The question was which biaxial strain in the (0001) plane gave WMoN2 (P-6m2) a mean nearest-neighbour distance of 2.186 Å, within 0.001 Å. It was answered with calculations using PBE in CP2K 2026.2. Runs were possible only at the following settings: -2, -1, 0, +1 and +2 %.

A first calculation was made at 0 %. The result was 2.171 Å.

At this point the result was too low. It is known that stretching a crystal usually moves its atoms apart. The search therefore moved to +2 %, which gave 2.186 Å. With the result within the tolerance around the target of 2.186 Å, the search was complete after two runs.